Volume per atom of Co9S8 (Fm-3m) as a function of biaxial strain in the (001) plane

For Co9S8 (Fm-3m), the biaxial strain in the (001) plane is sought at which the volume per atom equals 14.08 Å³ to within 0.02 Å³. The runs are done with MACE-MPA-0 in MACE. The available settings are limited to 0, +0.75, +1.5 and +2.25 %.

The search starts at 0 %, which gives 13.86 Å³.

So far the value was too low. The next setting, +1.5 %, lies on the side indicated by the fact that stretching a crystal usually gives it more volume. Its result was 14.09 Å³.

This lies within the tolerance of the target, so the search ends.